**Selection of a crystal with a chosen shear modulus from crystals of space group P4/mmm**

The search concerns 11 crystals of space group P4/mmm. The aim is to find one with a shear modulus of 112 GPa ± 3 GPa, calculating the candidates one at a time with PET-OMat-S in UPET.

Earlier calculations provide the following volume per atom for the candidates.

| candidate | volume per atom (Å³) |
|---|---|
| NiAgIr2 | 14.3 |
| HfZn2Ga | 16.5 |
| Ca2MnCuO6 | 11.1 |
| Ge2TeS | 24.0 |
| Mn6Ga2CN | 10.9 |
| Fe6GeSnC2 | 10.8 |
| TaAl2Ru3 | 14.5 |
| Fe2PdPt | 13.9 |
| V2FeRu | 12.8 |
| Al2CoRu | 12.7 |
| NaLaBiI | 36.4 |

Previous results for crystals of space group P4/mmm relate the two properties. Those with a larger volume per atom mostly have a lower shear modulus, and this directs the choice.

Ca2MnCuO6 is calculated first and gives a shear modulus of 64 GPa.

Since the value is too low, the search moves to a smaller volume per atom. Fe6GeSnC2, with 10.8 Å³, gives 109 GPa.

This crystal fulfils the condition. The search ends after two runs.